For Y2ScInN4 (R3m), we searched for the biaxial strain in the (0001) plane yielding a mean nearest-neighbour distance of 2.297 Å within 0.003 Å, with each run calculated at the PET-MAD-S 1.6 level in UPET. Runs can be carried out only at -4.5, -3, -1.5 and 0 %, with no intermediate settings.

The search starts at 0 % with a result of 2.351 Å. So far the value is too high. It is known that stretching a crystal usually moves its atoms apart, and the search therefore continues with −3 %, for which we obtain 2.315 Å. A straight line through the last two runs reaches the target at about −4.5 %. The nearest available setting is −4.5 %, which gives 2.298 Å. Since this is within the tolerance, the search is complete after three runs.